# Adjusting the strain along [001] under uniaxial stress to set the minimum direct gap of Al3As2P (I-4m2)

At which strain along [001] under uniaxial stress does the minimum direct gap of Al3As2P (I-4m2) reach 2.54 eV, within 0.01 eV? Calculations with G0W0@PBE in VASP answer this. The geometry of each crystal comes from an earlier relaxation with PBE, which is a different method from the one used here. Only a discrete set of settings can be examined here, namely 0, +1.2, +2.4 and +3.6 %.

We begin at +3.6 % and obtain 2.63 eV.

The first run used a setting at one end of the available range, and its value came out too high. Only the settings on one side of it therefore remain, and the next is +1.2 %, which gives 2.52 eV.

With the target between the values at +1.2 % and +3.6 %, the next step is +2.4 %, lying between these two. It yields 2.54 eV.

This lies within the tolerance of the target, so the search ends after three runs.